Target minimum direct gap of BaZrCl2O2 (P4mm): scan over pressure

The question was at which pressure the minimum direct gap of BaZrCl2O2 (P4mm) would come to 1.795 eV, with a tolerance of 0.020 eV. Calculations with LDA in PySCF 2.15.1 were used to answer it. Structural relaxation had been carried out earlier with PBEsol, and the relaxed structures were used as given. The available settings were 0, 4, 8 and 16 GPa, and no runs were made at other values.

A first run was made at 0 GPa. It gave 1.686 eV.

The opening run sat at one end of the range of settings, and its result was too low. That left settings on one side only, and the run at 8 GPa that followed gave 1.901 eV.

A straight line through the last two runs reached the target at about 4.1 GPa. The nearest available setting was 4 GPa, which gave 1.782 eV.

This was close enough to the target, and we stopped the search at that point.